Density of HfWO5 (Pmn2_1) as a function of biaxial strain in the (100) plane

At which biaxial strain in the (100) plane does the density of HfWO5 (Pmn2_1) reach 7.03 g/cm³, within 0.01 g/cm³? We answer this with calculations using PBE in VASP. Only the following settings can be used in a run: -1, 0, +1 and +2 %.

The first run, at 0 %, gives 7.22 g/cm³. At this point the result is too high. It is known that stretching a crystal usually lowers its density. Applying this, the next setting is +2 %, and the run gives 7.03 g/cm³. The result meets the target of 7.03 g/cm³ within the tolerance. The search stops here.